Using SIESTA with LDA, we search for the biaxial strain in the (0001) plane at which the maximum zone-centre phonon frequency without LO shift of YAl3 (P6_3/mmc) equals 320.77 cm⁻¹ to within 0.90 cm⁻¹. Calculations can be run only at the settings -3.6, -2.4, -1.2 and 0 %.

We start with 0 % and obtain 339.57 cm⁻¹. Too high at the first, end-of-range setting. That leaves settings on one side only. The next, -2.4 %, gives 323.24 cm⁻¹. That step helped, though not enough, so we continue to -3.6 %. The result there is 321.02 cm⁻¹. This is within the tolerance, so the search ends here.